This section asks one question. What thickness of a film with (100) faces gives TiAl3 (I4/mmm) a density of states near the Fermi level of 0.75 states/eV per atom, within 0.02 states/eV per atom? Runs with LDA in SIESTA 5.4.2 settle it. The crystal structures had been relaxed with PBEsol before these calculations. We can compute results at 3.8, 5.7, 7.6 and 9.5 Å, and at no other setting.

The search begins at 9.5 Å, with a result of 0.71 states/eV per atom. The search started from an extreme setting. That run gave a value that was too low. All remaining settings therefore lie on one side. The next choice was 5.7 Å, which gave 0.88 states/eV per atom.

The target falls between the values at 5.7 Å and 9.5 Å. A run at 7.6 Å, in between, gives 0.75 states/eV per atom. The result lies within the tolerance. No further runs are needed.